A search through crystals that contain copper for a wanted band gap

The question in this part is which of 13 crystals that contain copper has a band gap of 4.4 eV, within 0.1 eV, where the band gap is calculated for one candidate at a time with r2SCAN0 in VASP. Before these calculations, the structures of the crystals had been relaxed with a different method, PBEsol. For each candidate, the mean atomic mass is already known, as shown in the table below.

| candidate | mean atomic mass (u) |
|---|---|
| GaIn3Cu4O8 (P2/m) | 49.8 |
| Cr2CuAgO4 (C2/m) | 42.4 |
| ScInCu2O4 (C2/m) | 43.9 |
| Rb6CuAuO2 (P-6m2) | 80.5 |
| CuCl (wurtzite) | 49.5 |
| ScInCu2O4 (P-3m1) | 43.9 |
| CuBr (wurtzite) | 71.7 |
| K6CuAuO2 (P-6m2) | 52.7 |
| AlCuTeS (I2_12_12_1) | 62.5 |
| Cs6CuAuO2 (P-6m2) | 109.0 |
| ScAlCu2O4 (C2/m) | 32.9 |
| TaCu3As2I2 (Cmm2) | 96.9 |
| KCuO2 (Cmcm) | 33.7 |

The choice of candidates was guided by earlier results for crystals that contain copper, which show that those with a higher mean atomic mass mostly have a smaller band gap.

The first calculation was done for Cr2CuAgO4, and the result is 4.1 eV.

Since the result is too low, I chose a crystal with a lower mean atomic mass next, namely ScAlCu2O4 (32.9 u), and it gives 4.4 eV.

This value is sufficiently close to the target, so this crystal is the one the search was aiming for.